# Finding the thickness of a film with (001) faces that gives Li4PH (I4_1/a) the wanted minimum direct gap

We want the thickness of a film with (001) faces at which Li4PH (I4_1/a) has a minimum direct gap of 1.477 eV, within 0.004 eV. The calculations for this are done with PBEsol in CP2K 2026.2. The crystal structures themselves come from an earlier relaxation with r2SCAN, a separate method. For this question, the runs are limited to 6, 9, 12.1 and 15.1 Å. Other settings cannot be computed here.

Our first run is at 9 Å. It gives 1.635 eV. This value is above the target. With only one run, we cannot yet tell which direction helps, so we try 12.1 Å next and get 1.488 eV. Good direction, but not enough. We try 15.1 Å, further on, which gives 1.478 eV. This result is within the tolerance, and we are done after three runs.